For Si7Ge (Cm), which share of Si replaced by Al gives a lattice parameter c of 6.7439 Å, within 0.0010 Å? I find out by running PET-OMat-S calculations in UPET 0.3.1. I can only run the calculations at 0, 1.59, 2.38 and 3.57 %, so the answer must be picked from these settings.

Starting at 0 %, I obtain 6.7329 Å. Too low on the first run, at a setting that cannot be pushed further: so the remaining candidates all lie on one side. The next run uses 1.59 % and gives 6.7435 Å. Close enough: the search finishes here, after two runs in total.